The formation energy of 9 crystals of four elements is calculated one candidate at a time, with SevenNet-l3i5+D3(BJ) in SevenNet, until one comes within 0.100 eV/atom of -0.410 eV/atom.

The volume per atom of each candidate, known from earlier calculations, is listed in the following table.

| candidate | structure | volume per atom (Å³) |
|---|---|---|
| LaY2ScO6 | R3 | 14.25 |
| YAgH4O4 | P2/m | 10.59 |
| Ga6TeSe2S3 | Cm | 24.18 |
| Mg4Cd3Se3S4 | R3m | 25.02 |
| Cd3Hg4Se3S4 | R3m | 27.22 |
| Cs2NaLaCl6 | Fm-3m | 33.04 |
| GaIn5Sb5As | Cm | 32.84 |
| MgZn2Cd3Te6 | P3m1 | 32.34 |
| SrZrAl2O6 | R32 | 10.21 |

In selecting candidates, use was made of the observation that crystals of four elements with a larger volume per atom mostly have a higher formation energy, according to earlier results.

The first calculation, for Ga6TeSe2S3, yields a formation energy of -0.575 eV/atom. The result lies below the target, so Mg4Cd3Se3S4, whose volume per atom is larger at 25.02 Å³, is calculated next. It yields -1.042 eV/atom. Mg4Cd3Se3S4 does not follow the rule of thumb, as its result lies further from the target. Factors other than the volume per atom thus contribute. The search proceeds. To raise the result, a candidate with a larger volume per atom is selected: Cd3Hg4Se3S4 (27.22 Å³), giving -0.374 eV/atom. This crystal is therefore the one sought.